### Adjusting strain along [0001] under uniaxial stress to obtain a given mean nearest-neighbour distance for TiCo6SiGe5 (P6mm)

Using VASP 6.6.1 with PBEsol, I determine at which strain along [0001] under uniaxial stress the mean nearest-neighbour distance of TiCo6SiGe5 (P6mm) is 2.421 Å, to within 0.002 Å. I can run the calculations only at the following settings: -1.5, -0.75, 0, +0.75 and +1.5 %.

My first calculation is at 0 %, with a result of 2.407 Å. The result so far is too low. Since stretching a crystal usually moves its atoms apart, I move to +1.5 %, which gives 2.426 Å. The results at 0 % and +1.5 % bracket the target. Next I take +0.75 %, between the two, with a result of 2.418 Å. The search ends without a match. Neighbouring settings +0.75 % and +1.5 % bracket the target of 2.421 Å, yet both results stay outside the tolerance. I record +0.75 % as the closest, with 2.418 Å, and note that linear interpolation puts the target at about +1.03 %.